At what strain along [11-20] under uniaxial stress does CdCl2 (R-3m) reach a minimum direct gap of 3.586 eV, to within 0.005 eV? Calculations with PBE+D3(BJ) in VASP 6.6.1 answer this. The set of possible runs is fixed: 0, +0.8, +1.6 and +2.4 %.

The search begins with a run at 0 %, giving 3.620 eV. The first run used the setting at one end of the range, and its value came out too high. That leaves only the settings on one side, so +0.8 % is tried next. It gives 3.588 eV. This meets the target of 3.586 eV within the tolerance, so no further runs are needed.